# A target bulk modulus among crystals that contain tungsten

Search among 13 crystals that contain tungsten for a bulk modulus of 152 GPa, within 8 GPa. Each candidate is calculated separately with PET-OMat-S, using UPET.

From earlier calculations, the volume per atom of every candidate is known. The values are:

```
candidate	structure	volume per atom (Å³)
HfWMo2N2	P4mm	12.63
TaCo4Ir2W	Amm2	12.99
TiWN	I4_1md	12.32
TaW2C3	P-6m2	10.88
Ta2Nb2WSi5	R-3m	16.93
TaW6	R-3	16.41
VW3Si7Ge	Cm	13.71
Ti2W2Si3Ge	Pm	15.32
W3Mo2N5	Cm	10.29
Au4W	I4/m	17.46
Ti4WCN4	P3m1	10.09
TaWMo2N4	Amm2	10.42
CrWO6	P4/mmm	13.79
```

Earlier results for crystals that contain tungsten show that those with a larger volume per atom mostly have a lower bulk modulus. This guides the choice of the next candidate. The first candidate is VW3Si7Ge. Its bulk modulus comes out at 196 GPa. Too high, so a larger volume per atom is chosen: Ti2W2Si3Ge, at 15.32 Å³. Result: 157 GPa. The result is within the tolerance, so this is the crystal that was looked for.